# Which of the crystals that contain strontium has the target formation energy?

The aim is to find, among 12 crystals that contain strontium, one whose formation energy is -2.48 eV/atom to within 0.10 eV/atom. Each candidate is calculated in turn with LDA, using Quantum ESPRESSO.

We already have the volume per atom for all candidates from earlier calculations. Here they are:

| candidate | structure | volume per atom (Å³) |
|---|---|---|
| SrLaCu4Si4 | Cmmm | 16.2 |
| SrPtAs | P6_3/mmc | 22.5 |
| SrCaC2O6 | R-3 | 12.5 |
| BaSrCuBrO2 | R3m | 22.7 |
| SrAuGe3 | I4mm | 20.6 |
| SrAu2S4 | I4_1/a | 21.3 |
| SrHF | half-Heusler | 15.2 |
| SrTiO3 | P4mm | 11.4 |
| SrFeSO2 | P4/mmm | 13.4 |
| Sr4TeS3 | Pm-3m | 28.2 |
| Sr2ZrHfO6 | I4/m | 13.2 |
| BaSrZr2O6 | Amm2 | 14.1 |

For crystals that contain strontium, earlier calculations suggest that the volume per atom and the formation energy tend to rise together: a larger volume per atom mostly means a higher formation energy. That guides which candidate to try.

The first candidate is SrLaCu4Si4, and its formation energy comes out as -0.53 eV/atom.

The result is too high, so the next volume per atom should be smaller. SrTiO3 has 11.4 Å³. It gives -3.58 eV/atom.

Drawing a straight line through the last two points, the target should sit at a volume per atom near 13.1 Å³. The closest remaining candidate is Sr2ZrHfO6 at 13.2 Å³, which gives -3.73 eV/atom.

The step to Sr2ZrHfO6 went against expectations and away from the target. The volume per atom alone does not decide the outcome, and we continue from here. Since the last value is too low, the next candidate is SrHF, with a larger volume per atom of 15.2 Å³. We obtain -2.44 eV/atom.

With that, the crystal we were after is found, after four runs.